**Sifting through crystals that contain oxygen for a given density**

Calculations with PW91 in SIESTA are made one candidate at a time, to find which of 13 crystals that contain oxygen has a density of 5.632 g/cm³, within 0.200 g/cm³. Already on hand for all candidates is the mean atomic mass, given below.

<table>
<tr><th>candidate</th><th>structure</th><th>mean atomic mass (u)</th></tr>
<tr><td>LiHf2GaO6</td><td>Pmm2</td><td>53</td></tr>
<tr><td>Ba2ScTaO6</td><td>P4/mmm</td><td>60</td></tr>
<tr><td>SrSc2PbO6</td><td>P4/mmm</td><td>48</td></tr>
<tr><td>Mg2Zn2GeO5</td><td>R3m</td><td>33</td></tr>
<tr><td>YSbO4</td><td>P2/c</td><td>46</td></tr>
<tr><td>LaOF</td><td>P4/nmm</td><td>58</td></tr>
<tr><td>HfO2</td><td>P2_1/c</td><td>70</td></tr>
<tr><td>SnO2</td><td>P6_3/mmc</td><td>50</td></tr>
<tr><td>Sc2AlInO6</td><td>R3</td><td>33</td></tr>
<tr><td>LiMnPO4</td><td>R-3</td><td>22</td></tr>
<tr><td>AlInO3</td><td>C2/m</td><td>38</td></tr>
<tr><td>V3InO6</td><td>R3</td><td>36</td></tr>
<tr><td>Ti2VWO8</td><td>Pmmm</td><td>38</td></tr>
</table>

Earlier results for crystals that contain oxygen show that those with a higher mean atomic mass mostly have a higher density as well, which helps guide the choice.

1. First up is V3InO6, with a result of 2.680 g/cm³.
2. To bring the value up, a crystal with a higher mean atomic mass is chosen: LaOF, at 58 u. It gives 5.926 g/cm³.
3. The last two points suggest, along a straight line, a mean atomic mass near 56 u. Among those left, LiHf2GaO6 is closest at 53 u, and its result is 6.349 g/cm³.
4. With LiHf2GaO6, the value drifts away from the target despite the rule of thumb. So mean atomic mass is only part of the picture, and the search carries on. Since the value is above the target, SrSc2PbO6 follows, its mean atomic mass of 48 u being lower. It returns 5.624 g/cm³.

That matches the target of 5.632 g/cm³, so this crystal is the one sought.